Which of 11 crystals of space group Pmmm that contain silicon has a density of states near the Fermi level of 0.58 states/eV per atom, within 0.01 states/eV per atom? The density of states near the Fermi level is calculated for one candidate at a time, with PBE in CP2K 2026.2. The structures used here were obtained beforehand by relaxation with PBEsol. The following table gives the known mean atomic mass of each candidate.

| candidate | mean atomic mass (u) |
|---|---|
| HfTiV2Si4 | 55 |
| ZrTi2VSi4 | 44 |
| Ti3TaSi4 | 55 |
| ZrNbNi2Si4 | 52 |
| ZrHf2NbSi4 | 82 |
| ZrTaSi2 | 82 |
| ZrTa2NbSi4 | 82 |
| ZrNbSi2 | 60 |
| Hf2SiGe | 114 |
| ZrVSi2 | 50 |
| ZrTiV2Si4 | 44 |

In the earlier results for crystals of space group Pmmm that contain silicon, the density of states near the Fermi level was mostly lower for crystals whose mean atomic mass is higher. This trend guided the order in which candidates were examined.

ZrTaSi2 is calculated first. A density of states near the Fermi level of 0.53 states/eV per atom is obtained.

A crystal with a lower mean atomic mass is required, as the last value is too low. ZrNbSi2, whose mean atomic mass is 60 u, yields 0.56 states/eV per atom.

With the result too low, HfTiV2Si4 is taken next, as its mean atomic mass of 55 u is lower. It gives 0.57 states/eV per atom.

The target 0.58 states/eV per atom is thereby met, so this crystal was taken as the one looked for.